### Finding the strain along [100] under uniaxial stress that gives TaNbBi2O8 (Pm) a chosen mean nearest-neighbour distance

The aim is to find the strain along [100] under uniaxial stress at which the mean nearest-neighbour distance of TaNbBi2O8 (Pm) reaches 2.0492 Å, within 0.0004 Å. Calculations with PET-OMAD-S in UPET 0.3.1 answer this. Runs could be carried out at -3, -1.5, 0, +1.5 and +3 % and at no other setting.

A first calculation is made at 0 %. It yields 2.0459 Å. The first value falls below the target. A second run at +1.5 % is needed to find the direction, and it gives 2.0432 Å. Drawing a straight line through the last two points places the target near -1.8 %. At -1.5 %, the nearest setting, the result is 2.0482 Å. The target has not yet been reached in this direction. Continuing to -3 % gives 2.0492 Å. This result lies within the tolerance, so the search ends here.